For MgTiBi2O6 (R3), the volume per atom should be 12.02 Å³, within 0.02 Å³. Which biaxial strain in the (0001) plane gives this? LDA calculations in VASP are used to find out. We can run the calculation at -1.6, -0.8, 0, +0.8 and +1.6 % only.

The calculation at -1.6 % comes first. It gives 11.78 Å³. At this point the value is too low. The next setting follows from a known fact: stretching a crystal usually gives it more volume. So we take -0.8 %. This gives 11.89 Å³. The last two runs give a straight line. It reaches the target at about +0.15 %. We run at 0 %, the nearest setting, and get 12.01 Å³. This meets the target 12.02 Å³. No further runs are needed.